This entry searches 13 crystals that contain indium for a Debye temperature of 199.19 K within 10.00 K. Each candidate is calculated in turn with PET-OMAD-S in UPET. The table lists the mean nearest-neighbour distance of every candidate, taken from earlier calculations.

```
candidate           mean nearest-neighbour distance (Å)
Al2GaIn3As6 (P3m1)                                 2.52
Ga3InSb3N (R3m)                                    2.29
InCu2Au (P-3m1)                                    2.67
Ga3InB2Sb6 (P3m1)                                  2.48
Mg2GaIn3O8 (R-3m)                                  2.05
SrIn2H2 (P-3m1)                                    2.08
In6MoO12 (R-3)                                     2.02
LuScIn2N4 (P2/m)                                   2.29
GaInBSb3 (P3m1)                                    2.49
AlInBSb3 (Imm2)                                    2.53
Al2In2Sb3As (Amm2)                                 2.63
YIn2N3 (Immm)                                      2.33
Al2In2SbAsP2 (Pm)                                  2.48
```

In earlier results for crystals that contain indium, those whose mean nearest-neighbour distance is larger mostly have a lower Debye temperature. The selection follows this rule, restricted to crystals that contain indium. The first candidate is AlInBSb3, with a Debye temperature of 236.90 K. The result exceeds the target. Next is Al2In2Sb3As, whose mean nearest-neighbour distance is larger at 2.63 Å, and it gives 233.73 K. Too high: the search moves to a larger mean nearest-neighbour distance, choosing InCu2Au (2.67 Å). The result is 194.09 K. The value lies within the tolerance, so this crystal is the answer to the search.